Among 11 crystals of space group P-6m2, which one has a Debye temperature of 283.9 K, within 20.0 K? We calculate the Debye temperature one candidate at a time with MACE-MPA-0 in MACE 0.3.16. Here is the mean nearest-neighbour distance for each candidate, taken from earlier calculations:

| candidate | mean nearest-neighbour distance (Å) |
|---|---|
| Ti4AlAsC2 | 2.282 |
| Sr2Au2AsP | 2.808 |
| Ca3BiAs2P | 2.798 |
| TiCo6Mo | 2.493 |
| MnBC | 1.870 |
| TiWSi2 | 2.606 |
| RhRu3 | 2.657 |
| TiCo4Ge | 2.392 |
| TiNbCo6 | 2.500 |
| In2Ni3Cu | 2.529 |
| InNiSn2 | 2.709 |

For crystals of space group P-6m2, earlier results show that the mean nearest-neighbour distance and the Debye temperature mostly move in opposite directions, with a larger mean nearest-neighbour distance going along with a lower Debye temperature, and that guides the search. First up is MnBC, which gives 784.5 K. We're above the target, so we pick In2Ni3Cu, whose mean nearest-neighbour distance of 2.529 Å is larger. That gives 304.4 K. Following a straight line through the last two results lands at a mean nearest-neighbour distance near 2.557 Å. TiWSi2, at 2.606 Å, is the nearest remaining match, and it gives 297.0 K. So this is the crystal we were looking for.